Screening of crystals of space group P3m1 for a target minimum direct gap

This section searches 10 crystals of space group P3m1 for a minimum direct gap of 0.4 eV within 0.1 eV, calculating one candidate at a time with PBE in GPAW.

Values of the volume per atom are available for every candidate from prior calculations. They are given in the table.

| candidate | volume per atom (Å³) |
|---|---|
| ScAl2N3 | 11.974 |
| MgZn2Te3 | 30.998 |
| Si3SnC4 | 11.924 |
| Ba2SrTi3O9 | 13.072 |
| SiC3 | 8.188 |
| ZnBeTeSe | 23.262 |
| SrGaGeH | 19.780 |
| Al2InSbAs2 | 27.539 |
| Al2GaN3 | 11.208 |
| SrGaSiH | 19.176 |

For crystals of space group P3m1, previous calculations indicate that the minimum direct gap is mostly smaller where the volume per atom is larger. The candidates are selected on this basis. For Al2InSbAs2, the first candidate, the calculation gives 0.2 eV. Too low a result calls for a smaller volume per atom. The candidate SrGaGeH, at 19.780 Å³, gives 0.4 eV. With this result the search among the crystals is complete, after two runs.